Goal: find the strain along [100] under uniaxial stress at which the Fermi velocity of NiPtSi2 (P4mm) equals 5.539 ×10⁵ m/s to within 0.007 ×10⁵ m/s. Method: PBEsol calculations in FLEUR. The structures used here are not relaxed with the same method. They were relaxed earlier with r2SCAN. Runs can be done at 0, +1, +2 and +3 %, and at no other setting.

Starting at 0 %, the calculation gives 5.566 ×10⁵ m/s. The result of the first run, made at the edge of the range of settings, was above the target. This leaves settings on one side only. Of these, +2 % is run next, with the result 5.508 ×10⁵ m/s.

A straight line through the last two runs reaches the target at about +0.9 %. The nearest available setting is +1 %, and it gives 5.536 ×10⁵ m/s. The value is close enough to the target of 5.539 ×10⁵ m/s, so no further run is needed.